Looking through crystals of space group Pmmn that contain palladium for the right volume per atom

In this example we search 12 crystals of space group Pmmn that contain palladium for one with a volume per atom of 16.324 Å³, within 0.100 Å³. Each candidate's volume per atom is calculated in turn with PBEsol in VASP.

Before we start, here is the mean atomic mass of each candidate, which is known in advance.

```
candidate  mean atomic mass (u)
PdSi                       67.3
NiPd2Sn                    97.6
NiPdSi2                    55.3
NiPd                       82.6
Au3Pd3Ir4                 167.9
Ag2PdSn                   110.2
PdIr                      149.3
CoPd                       82.7
CoPdSi2                    55.4
Au3Pd                     174.3
Pd3Sn                     109.5
AgPd                      107.1
```

A helpful pattern from earlier results on crystals of space group Pmmn that contain palladium is that a higher mean atomic mass usually comes with a larger volume per atom. We follow it when choosing.

First, PdIr: the calculation gives 14.254 Å³. We are below the target, so we go to Au3Pd, whose mean atomic mass is higher at 174.3 u. This gives 16.347 Å³. That falls within the tolerance, so the search among the crystals is complete.